## Which of the point defects in crystals that contain gallium has the wanted substitution energy

The task is to find, among 11 point defects in crystals that contain gallium, one with a substitution energy of 1.134 eV ± 0.100 eV. Candidates are calculated one by one with r2SCAN+D4 in the unnamed plane-wave code.

For each candidate, the distance to the site's neighbours is already known from earlier calculations. The values follow.

```json
[
  {"candidate": "Ga2S3", "crystal structure": "Cc", "defect": "As-doped, cell of 40 atoms", "mean distance to neighbours (Å)": 2.42},
  {"candidate": "AlGa3In2N6", "crystal structure": "P3m1", "defect": "C-doped, cell of 36 atoms", "mean distance to neighbours (Å)": 1.98},
  {"candidate": "Th2Ga", "crystal structure": "I4/mcm", "defect": "Si-doped, cell of 24 atoms", "mean distance to neighbours (Å)": 3.11},
  {"candidate": "Ga3InSe3S", "crystal structure": "P3m1", "defect": "P-doped, cell of 32 atoms", "mean distance to neighbours (Å)": 2.32},
  {"candidate": "Ca2Ga2O5", "crystal structure": "Ima2", "defect": "S-doped, cell of 36 atoms", "mean distance to neighbours (Å)": 2.24},
  {"candidate": "Ga2CuAsSe2", "crystal structure": "I-4m2", "defect": "Bi-doped, cell of 30 atoms", "mean distance to neighbours (Å)": 2.64},
  {"candidate": "Ga2TeSe2", "crystal structure": "I4_1md", "defect": "Bi-doped, cell of 30 atoms", "mean distance to neighbours (Å)": 2.71},
  {"candidate": "AlGaBAs3", "crystal structure": "P3m1", "defect": "In-doped, cell of 54 atoms", "mean distance to neighbours (Å)": 2.53},
  {"candidate": "GaS", "crystal structure": "R-3m", "defect": "As-doped, +2.4% biaxial strain in the (0001) plane, cell of 64 atoms", "mean distance to neighbours (Å)": 2.41},
  {"candidate": "AlGaInP3", "crystal structure": "P3m1", "defect": "Cd-doped, +1% biaxial strain in the (0001) plane, cell of 24 atoms", "mean distance to neighbours (Å)": 2.52},
  {"candidate": "GaSe", "crystal structure": "P-6m2", "defect": "Li-doped, cell of 32 atoms", "mean distance to neighbours (Å)": 2.61}
]
```

Earlier results on point defects in crystals that contain gallium give a trend. Where the distance to the site's neighbours is larger, the substitution energy is mostly lower. The choice of candidate follows it.

Bi-doped Ga2CuAsSe2 goes first and gives 1.977 eV.

The value is too high. So the next pick is Bi-doped Ga2TeSe2, whose distance to the site's neighbours is larger, at 2.71 Å. It gives 1.224 eV.

This is the crystal sought. The search took two runs.